Setting the density of MnFe2Co (P2/m) through adjustment of the biaxial strain in the (001) plane

The aim is to find the biaxial strain in the (001) plane at which the density of MnFe2Co (P2/m) reaches 8.44 g/cm³, to within 0.02 g/cm³. This is answered with PBE calculations in the unnamed code. Only the settings -2, -1, 0, +1 and +2 % are available for these runs.

At +1 %, the starting point, the result is 8.13 g/cm³. It is known that stretching a crystal usually lowers its density. With the present value too low, the search therefore moves to −1 %, which returns 8.33 g/cm³. Fitting a straight line to the last two results puts the target at roughly −2.1 %. The closest setting that can be used is −2 %, and it gives 8.43 g/cm³. That lies within tolerance of the target of 8.44 g/cm³, and the search stops after three runs.